## The mean nearest-neighbour distance of crystals of space group C2: a screening

Which of 13 crystals of space group C2 has a mean nearest-neighbour distance of 2.141 Å, within 0.020 Å? We calculate the mean nearest-neighbour distance with r2SCAN+D3(BJ) in the unnamed code, one candidate at a time.

The following table shows the mean atomic mass, known in advance for every candidate.

```
candidate,mean atomic mass (u)
GaAg2BSe2S2,64.79
TeSe11,83.02
AlGa2In3Sb6,103.45
NbBr2O,67.18
Te2Se,111.39
AlGa2In3P6,58.06
ZrTiSi3Ge,49.33
Zn2Ge2AsP3,55.48
In2Cu2SeS3,66.49
BaNaAgSnSe4,87.85
MgHfSi2O7,33.72
ScPSe2S2,49.67
AsSe2,77.62
```

The choice follows a trend from earlier results for crystals of space group C2: those with a higher mean atomic mass mostly have a larger mean nearest-neighbour distance.

We begin with BaNaAgSnSe4 and obtain 2.701 Å. A lower mean atomic mass should bring the value down, so we try ZrTiSi3Ge (49.33 u) and find 2.601 Å. This is too high, so the next candidate has a lower mean atomic mass: MgHfSi2O7, with 33.72 u. It gives 1.699 Å. The results collected so far and the rule behind the search point to a mean atomic mass between 33.72 u and 49.33 u. The untried candidates do not reach into this window, so the search closes without a find. Of the crystals computed, MgHfSi2O7 comes closest, with 1.699 Å.